Search among crystals of space group Pm-3m that contain nitrogen for a chosen elastic constant C44

The aim is to find, among 8 crystals of space group Pm-3m that contain nitrogen, a crystal whose elastic constant C44 is 66.6 GPa to within 4.0 GPa. The elastic constant C44 was computed with HSE06 in the unnamed code, one candidate at a time.

From earlier calculations, the formation energy of each candidate is known. We list these values here.

```
candidate  formation energy (eV/atom)
Y3ZnN                           -0.90
HfTi3CN3                        -1.63
Y3CdN                           -0.97
HfTa3CN3                        -1.08
Y3MgN                           -0.80
Zr3HfCN3                        -1.66
HfNb3CN3                        -1.14
Y3CuN                           -0.69
```

The choice is guided by earlier results for crystals of space group Pm-3m that contain nitrogen: those with a higher formation energy mostly have a lower elastic constant C44.

For the first candidate, HfTi3CN3, the calculation yields an elastic constant C44 of 186.9 GPa. Since the result is too high, we moved to a higher formation energy and calculated Y3MgN (-0.80 eV/atom), obtaining 62.4 GPa. A linear estimate from the last two results places the target near a formation energy of -0.83 eV/atom. The closest remaining candidate is Y3ZnN, at -0.90 eV/atom, which gives 66.3 GPa. The search is complete: this is the crystal being looked for.